At what shear strain between [11-20] and [0001] does the mean nearest-neighbour distance of InAlSb2 (R3m) reach 2.7171 Å, to within 0.0005 Å? We answer this with calculations using PBE+D3 in CP2K. The choice is restricted to 0, +2.25, +4.5 and +6.75 %, since these are the only settings at which a run can be made.

At +2.25 %, the starting point, the result is 2.7213 Å. The value is too high, but from one run we cannot tell the direction. So we try +6.75 %, which gives 2.7160 Å. With the target between the values at +2.25 % and +6.75 %, the next setting is +4.5 %. There we find 2.7185 Å. No available setting meets the tolerance. The neighbours +4.5 % and +6.75 % bracket 2.7171 Å, yet both miss it by too much. The best we can offer is +6.75 %, which gives 2.7160 Å. Interpolating linearly between them puts the target at roughly +5.8 %.